# A search through crystals that contain rubidium for a given bulk modulus

One of 8 crystals that contain rubidium is wanted with a bulk modulus of 29.86 GPa, within 0.80 GPa. Candidates are calculated one at a time with PET-OMAD-S, using UPET. For every candidate, the mean nearest-neighbour distance is known from previous calculations, as the following table shows.

| candidate | mean nearest-neighbour distance (Å) |
|---|---|
| RbLaCl4 (R-3m) | 2.929 |
| Rb3KBr4 (Pm-3m) | 3.391 |
| CsRb2Cl3 (P-3m1) | 3.376 |
| Rb3KCl4 (Pm-3m) | 3.240 |
| Cs3RbI4 (Pm-3m) | 3.780 |
| Rb4IF3 (Pm-3m) | 3.189 |
| Rb2PdC2 (P-3m1) | 2.151 |
| Rb4Br3F (Pm-3m) | 3.331 |

For crystals that contain rubidium, previous calculations show that those with a larger mean nearest-neighbour distance usually have a lower bulk modulus, and the search makes use of this trend.

First in line is Cs3RbI4, with a calculated bulk modulus of 9.36 GPa. That is too low, so the next candidate should have a smaller mean nearest-neighbour distance: RbLaCl4, with 2.929 Å. It gives 40.14 GPa. Drawing a straight line through the two latest results suggests a mean nearest-neighbour distance of roughly 3.213 Å. The nearest remaining candidate is Rb4IF3, at 3.189 Å, which yields 15.71 GPa. The search closes here with nothing found. The results so far, read together with the rule that guided each choice, place the wanted mean nearest-neighbour distance between 2.929 Å and 3.189 Å. No candidate left to try lies in that range, and the closest any result came was RbLaCl4's 40.14 GPa.